**The maximum zone-centre phonon frequency without LO shift as a search criterion across crystals that contain selenium**

Target: a maximum zone-centre phonon frequency without LO shift of 173.7 cm⁻¹, within 8.0 cm⁻¹. Candidates: 13 crystals that contain selenium. Method: PBE+D3(BJ) in GPAW, one candidate per run.

The volume per atom of the candidates, from earlier calculations, is listed below.

```
candidate,structure,volume per atom (Å³)
GaInSe2,P6_3mc,26.84
GaIn3Te2Se2,P3m1,30.62
ZrHfSe4,C2/m,24.24
Hf3Se5S,P3m1,23.74
Hf2SeS3,P3m1,22.21
Hf3SeS5,P31m,22.06
TaSe2,R-3m,21.40
WSeS,P-6m2,18.55
ZrSeS,C2/m,23.02
Al2SeS,R3m,22.96
Cd2TeSe,P-4m2,31.27
SnSeS,P2/m,23.98
GaIn3Se4,Cm,27.90
```

Among crystals that contain selenium, those with a larger volume per atom mostly have a lower maximum zone-centre phonon frequency without LO shift, according to earlier results. The search uses this trend.

1. The search begins with TaSe2, which gives 269.4 cm⁻¹.
2. Too high, so a crystal with a larger volume per atom is tried: GaInSe2, at 26.84 Å³, which gives 269.7 cm⁻¹.
3. Against expectation, GaInSe2 moved the result away from the target. Volume per atom is only part of the picture. The search continues. Since the value is too high, we try Cd2TeSe. Its volume per atom of 31.27 Å³ is larger. The result is 170.3 cm⁻¹.

This is the crystal sought. In total, three runs were made.